Finding a crystal with a chosen formation energy among crystals of space group Amm2

Here 12 crystals of space group Amm2 are checked one at a time for a formation energy of -1.538 eV/atom, to within 0.070 eV/atom, using PBEsol in SIESTA.

From earlier calculations, we already know the volume per atom of every candidate. The table lists them.

```
candidate    volume per atom (Å³)
NiCu4Au3Sn4                17.143
HfTiGe2                    17.129
Au2PbAsP                   22.404
Ga5Ag3                     17.123
SnH5CI3N2                  20.606
TiAl4W                     15.247
MgZnCd2O4                  13.996
AlGa3Sb2P2                 24.619
SrTi2PbO6                  12.002
LaHfCoAu                   20.106
Cs4Ba5Na3                  59.553
Zr2TiTaN2                  14.199
```

The choice is guided by earlier results for crystals of space group Amm2. There, crystals with a larger volume per atom mostly had a higher formation energy.

For Zr2TiTaN2, the first candidate, the calculation gives -1.460 eV/atom. Since the result is too high, we turn to MgZnCd2O4, which has a smaller volume per atom (13.996 Å³). It gives -1.579 eV/atom. This is the one. No further candidates are needed.